Finding the pressure at which GeSn5C4 (R3m) reaches a target lattice parameter c

For GeSn5C4 (R3m), which pressure brings the lattice parameter c to 47.772 Å, within 0.900 Å? We calculate it with LDA, using CP2K 2026.2. The settings we can actually compute are 0, 5, 10, 15 and 20 GPa, and no others.

At 15 GPa the result is 44.920 Å. So far the result is too low. The physics helps here: pressure usually shortens the lattice parameters. Following that, we run 10 GPa and obtain 45.243 Å. We moved toward the target but not far enough. The next run, at 0 GPa, gives 49.974 Å. Fit a straight line to the last two results and the target lands at roughly 4.7 GPa. At 5 GPa, the nearest setting, we get 45.351 Å. The two neighbouring settings 0 GPa and 5 GPa give results on either side of 47.772 Å, and both are outside the tolerance. 0 GPa is the nearer of the two, with 49.974 Å. If we connect the two results with a straight line, it meets 47.772 Å at about 2.4 GPa.